Search for a prescribed band gap among crystals that contain phosphorus

Using SIESTA with PBEsol+D3(BJ), we screen 8 crystals that contain phosphorus one by one for a band gap of 0.44 eV within 0.03 eV. Before these calculations, each structure was relaxed with HSE06.

Each candidate's mean atomic mass is available beforehand:

```
candidate,structure,mean atomic mass (u)
Ba4BiPO,I4mm,115.04
In4AsP3,R3m,78.39
Ba4BiPS,I4mm,117.33
Ba4BiPSe,I4mm,124.03
B4SbP3,I-42m,32.24
B4AsP3,I-42m,26.39
Zn4SiSn3P8,C2,55.85
B8SbAsP6,Amm2,29.31
```

Among crystals that contain phosphorus, a higher mean atomic mass has mostly gone with a smaller band gap in earlier results, and this guides the search.

The calculation begins with B4AsP3 and yields 1.11 eV. To lower the result, the next candidate has a higher mean atomic mass: Ba4BiPO at 115.04 u, yielding 0.78 eV. The result exceeds the target. Next is Ba4BiPSe, with a higher mean atomic mass of 124.03 u, which yields 0.22 eV. A linear estimate places the target near a mean atomic mass of 120.50 u. The closest remaining candidate, Ba4BiPS at 117.33 u, yields 0.44 eV. This crystal fulfils the requirement, and the search is complete after four runs.